I searched 8 crystals that contain tin for a bulk modulus of 57.93 GPa, allowing 5.00 GPa. The calculations were made with MACE-MPA-0 in MACE, one candidate after another. For each candidate, the mean nearest-neighbour distance has been calculated previously and is given in the following table.

| candidate | structure | mean nearest-neighbour distance (Å) |
|---|---|---|
| Ti2SnPbO6 | P4/mmm | 2.1383 |
| Sn2SeO3 | R-3m | 2.2361 |
| GeSn9 | R3m | 2.7939 |
| Mg2SiSnP4 | C2 | 2.3809 |
| InCoSn2 | P-6m2 | 2.6760 |
| MgSnSeC | R3m | 2.2640 |
| Mg8Si2GeSn | I4/mmm | 2.7873 |
| ZrSnO4 | Cmmm | 2.1049 |

Earlier results for crystals that contain tin show that those with a larger mean nearest-neighbour distance mostly have a lower bulk modulus. I used this to guide the choice of candidates. The first calculation, for GeSn9, gave 36.67 GPa. As the value was too low, I moved to InCoSn2, whose mean nearest-neighbour distance of 2.6760 Å is smaller. It gave 60.44 GPa. This is the crystal I was looking for, so the search ends here.